**Selecting from crystals of three elements by minimum direct gap**

One at a time, 9 crystals of three elements are calculated with r2SCAN+rVV10 in the unnamed code until one has a minimum direct gap of 5.1 eV, within 0.1 eV.

For each candidate, the volume per atom is known from earlier calculations:

```
candidate	structure	volume per atom (Å³)
CaGeO3	R-3	11.48
MgZnO2	Pmn2_1	11.72
MgCdTe2	P-4m2	33.98
CdPbO2	P4mm	17.53
MgZnO2	Pmc2_1	11.71
GaInSe2	P6_3mc	26.97
Ga2BrN	P-6m2	21.06
BiSbS3	Cm	25.74
ZnSnO2	P4/nmm	14.44
```

Among crystals of three elements, a larger volume per atom mostly goes with lower values of minimum direct gap, according to earlier results. The search uses this.

The search starts with MgCdTe2: 2.0 eV.

That is too low, so a crystal with a smaller volume per atom comes next: CdPbO2, with 17.53 Å³. It gives 0.9 eV.

CdPbO2 does not follow the rule of thumb: its result is further from the target. Other factors besides the volume per atom play a part, and the search continues. To bring the value up I go to a smaller volume per atom: CaGeO3 at 11.48 Å³ gives 5.1 eV.

That meets the target of 5.1 eV, and the search stops after three runs.